### The search for a given electron affinity among sheets that contain selenium

Among 9 sheets that contain selenium, one with an electron affinity of 3.70 eV within 0.06 eV is sought. Candidates are calculated one after the other with HSE06@PBE using GPAW. The crystal structures used in these calculations had previously been relaxed with PBE+D3(BJ). The band gap of each candidate is known from earlier calculations and is listed in the following table.

```
candidate                  form  band gap (eV)
HfSn3Se8           single layer            0.9
ZrSnSe3S           single layer            1.6
Zr2HfSe6               2 layers            1.1
Ga3SeS2            single layer            3.1
SnSe2      parallel, Se over Sn            1.0
ReSeS                  2 layers            1.8
Hf2Se3S            single layer            1.4
HfSe2              single layer            1.3
AlAuSe2                2 layers            1.2
```

The choice of candidates draws on earlier results for sheets that contain selenium, which indicate that a larger band gap mostly goes together with a smaller electron affinity.

The calculation for HfSn3Se8, taken first, gives 5.57 eV. This value is too high, so a crystal with a larger band gap is considered next: ReSeS, whose band gap is 1.8 eV. It gives 3.73 eV. With a value of 3.73 eV, ReSeS lies within the tolerance of the target, and two runs suffice.